This search targets a volume per atom of 19.13 Å³, within 0.05 Å³, for SnPbO2 (R3m). The variable is the biaxial strain in the (0001) plane, and PBE calculations in VASP supply each value. We restrict the runs to -3, -1.5, 0, +1.5 and +3 %, and no intermediate settings are computed.

A first run at -1.5 % returns 18.90 Å³. The search now has a value that is too low. Because stretching a crystal usually gives it more volume, it turns to 0 %, and this run produces 19.16 Å³. This is within the tolerance of the target value, so the search ends.